Finding the pressure at which HfWO5 (I4mm) reaches a given band gap

In this exercise, the pressure is varied until the band gap of HfWO5 (I4mm) equals 3.56 eV within 0.02 eV. The values are calculated with GLLB-SC using GPAW. Before these calculations, the structures were relaxed with a different method, PBE. Only the settings 0, 2.5, 5 and 10 GPa may be used for runs. Intermediate values are not accessible.

At 0 GPa, the initial run gives 3.44 eV.

The first run was placed at one end of the range of settings, and its result came out too low. Only settings on one side are left to try, so the search moves to 5 GPa, which gives 3.57 eV.

This agrees with the target within the tolerance, and the search concludes.